Our question is which of 12 films with (010) faces has an ionisation energy of 5.13 eV, allowing a tolerance of 0.09 eV. We calculate the ionisation energy with vdW-DF-cx in SIESTA 5.4.2, one candidate after another. Before these calculations, the crystal structures had already been relaxed with a different method, PBEsol. For each candidate we also know the band gap from previous calculations. These values are collected in the following table.

```
candidate,crystal structure,film,band gap (eV)
Sc2S3(010),C2/m,5.5 Å,1.4
MgZn3O4(010),Cm,8.1 Å,1.9
In2Ag3BiO6(010),C2/m,10.2 Å,1.6
ZrS2(010),P2_1/c,12.7 Å,0.7
Ga3AsPN(010),Cm,3.7 Å,2.1
GaIn3As4(010),Cm,10.6 Å,0.8
HfTiO4(010),P2_12_12,5.1 Å,3.0
Zn3Hg2SeS4(010),Imm2,7.9 Å,1.2
ScInN2(010),C2/m,6.5 Å,0.3
Sc2AlN3(010),C2/c,9.3 Å,0.8
Ga4SbAs3(010),Cm,10.2 Å,1.1
TaVO5(010),P2_1/m,9.3 Å,1.1
```

We can let earlier results guide the search. Among films with (010) faces, those with a larger band gap have mostly also shown a higher ionisation energy. A first calculation for ZrS2(010) gives 3.93 eV. This is too low, so we next try a crystal with a larger band gap: In2Ag3BiO6(010), whose band gap is 1.6 eV. It gives 5.09 eV. In2Ag3BiO6(010) meets the target with 5.09 eV, so the search ends after two runs.